Question: which of these 11 crystals that contain magnesium reaches a band gap of 0.5 eV, within 0.1 eV? I answer it by calculating candidates one by one with vdW-DF-C09 in SIESTA. The geometries come from a prior relaxation with r2SCAN. I use the known mean atomic mass of the candidates, given in the following table.

| candidate | mean atomic mass (u) |
|---|---|
| MgZnSiGeO6 (Cc) | 28.6 |
| BaMg2Sb2 (I4/mmm) | 85.9 |
| KYMgH6 (P3m1) | 17.6 |
| MgO (wurtzite) | 20.2 |
| KMgBiH6 (P3m1) | 30.9 |
| SrMgZrVO6 (F-43m) | 35.0 |
| MgZn3Si2Ge2O12 (P1) | 30.7 |
| MgZn3S4 (Pm) | 43.6 |
| MgZn7O8 (Cm) | 38.1 |
| KLaMgH6 (P3m1) | 23.2 |
| CaMgO2 (Pmmn) | 24.1 |

Earlier results for crystals that contain magnesium show that those with a higher mean atomic mass mostly have a smaller band gap. I use this to choose the next candidate.

My first choice is MgZnSiGeO6, which gives 3.3 eV. Too high. I move to a higher mean atomic mass and choose BaMg2Sb2 (85.9 u), which gives 0.5 eV. With this I have found the crystal for the target of 0.5 eV after two runs.